This search addresses the biaxial strain in the (010) plane at which YSc2In3N6 (C2/m) attains a minimum direct gap of 2.11 eV (tolerance 0.01 eV), using VASP 6.6.1 at the revTPSS level. The geometries used here were obtained from an earlier relaxation with PBEsol. The accessible settings were limited to 0, +0.5, +1 and +1.5 %, and no intermediate values were considered.

The first run, at +1.5 %, gives 1.96 eV. The value from the first run at an extreme setting was found to be too low, which left settings on one side only. +0.5 % was taken next and gave 2.06 eV. From a straight line through the two most recent results, the target is expected at about 0.00 %. At 0 %, the nearest available setting, 2.11 eV is obtained. The target of 2.11 eV is thus met within the tolerance, and no further runs were required.